To find which of 11 films that contain oxygen has an ionisation energy of 6.870 eV within 0.100 eV, I calculated the ionisation energy for one candidate at a time with HSEsol in the unnamed code. Before these calculations, the structures had been relaxed with a different method, r2SCAN. From earlier calculations we already know the band gap of each candidate:

```
candidate          crystal structure    film  band gap (eV)
MgZnO2(010)                     C2/m   7.5 Å          2.370
MgZn4O5(100)                    C2/m   8.7 Å          0.834
TiZnO3(0001)                     R-3  18.4 Å          4.795
NaIO4(001)                    I4_1/a   8.5 Å          4.153
LiNbO3(001)                     C2/c  14.7 Å          4.097
TaVO5(010)                    P2_1/m   7.5 Å          3.148
MgTiO3(0001)                     R-3   4.6 Å          5.027
ThSiO4(110)                 I4_1/amd  12.6 Å          5.833
CdO(001)                    P4_2/mnm   7.2 Å          1.764
Cs2O(11-20)                     R-3m   6.2 Å          1.715
Mg3Zn2CdO6(10-10)               P31m  14.9 Å          3.133
```

A rule of thumb from earlier work on films that contain oxygen: where the band gap is larger, the ionisation energy is mostly higher. This guides the choice here. Starting with MgZnO2(010), the result is 5.643 eV. To bring the value up, the next candidate needs a larger band gap. That is TaVO5(010), with 3.148 eV, which gives 7.770 eV. The linear estimate through the last two runs is a band gap near 2.819 eV. The best match left is Mg3Zn2CdO6(10-10), with 3.133 eV, giving 6.863 eV. So this crystal is the one, found after three runs.